The pressure needed for a chosen minimum direct gap in CdPbS2 (P3m1)

Target: a minimum direct gap of 3.180 eV for CdPbS2 (P3m1), with a tolerance of 0.001 eV. We vary the pressure and calculate each case with PBE0@PBE in GPAW. The atoms sit where a prior r2SCAN relaxation put them. The available runs are at 0, 1, 2, 3 and 4 GPa only.

We start at 0 GPa and get 3.188 eV. The first run used an end of the available range and gave a value above the target. Only settings on one side remain, so 1 GPa is run next. It gives 3.183 eV. Drawing a line through the last two points puts the target near 1.6 GPa. We take 2 GPa, the closest option, and get 3.176 eV. The two neighbouring settings 1 GPa and 2 GPa give results on either side of 3.180 eV, and both are outside the tolerance. 1 GPa is the nearer of the two, with 3.183 eV. If we connect the two results with a straight line, it meets 3.180 eV at about 1.4 GPa.